### Finding a target maximum zone-centre phonon frequency without LO shift among crystals that contain germanium

We search 10 crystals that contain germanium for a maximum zone-centre phonon frequency without LO shift of 415 cm⁻¹, within 20 cm⁻¹. The calculations use PET-OMAD-S in UPET 0.3.1. One candidate is done at a time. For each candidate the mean atomic mass is available in advance:

```
candidate,structure,mean atomic mass (u)
Nb2Ge2SnC,I-4m2,76.97
ZrWSi2Ge2,Amm2,79.42
Ge4PbC3,P3m1,66.72
SiGe9,R3m,68.18
SiGe2Pb,P-4m2,95.14
Hf2Ge,I4/mcm,143.20
GeSn,C2/m,95.67
Si3Ge3PbC,P3m1,65.17
Ge4Se3S,P4/mmm,69.94
ZrSi2Ge3,Cm,60.88
```

Among crystals that contain germanium, earlier results link the two properties. When the mean atomic mass is higher, the maximum zone-centre phonon frequency without LO shift is mostly lower. The choice follows this.

1. The first candidate is Ge4Se3S. Its maximum zone-centre phonon frequency without LO shift comes out at 187 cm⁻¹.
2. The result is below the target. So the next pick is ZrSi2Ge3, with a lower mean atomic mass of 60.88 u. It gives 421 cm⁻¹.

This crystal matches the target 415 cm⁻¹. The search stops after two runs.